## Finding the pressure at which P3N5 (Imm2) reaches a wanted band gap

This search targets a band gap of 5.096 eV (within 0.003 eV) for P3N5 (Imm2), varying the pressure. All runs use GLLB-SC in GPAW. All structures had been relaxed with r2SCAN before these calculations. Runs can be performed at 0, 4, 8 and 16 GPa, but not at any intermediate setting.

A first run at 0 GPa gives 4.955 eV. The first run used an end setting of the range and gave a value that is too low, so only settings on one side remain. We therefore continue with 8 GPa, which gives 5.098 eV. That result meets the target of 5.096 eV within the tolerance, and we stop after two runs.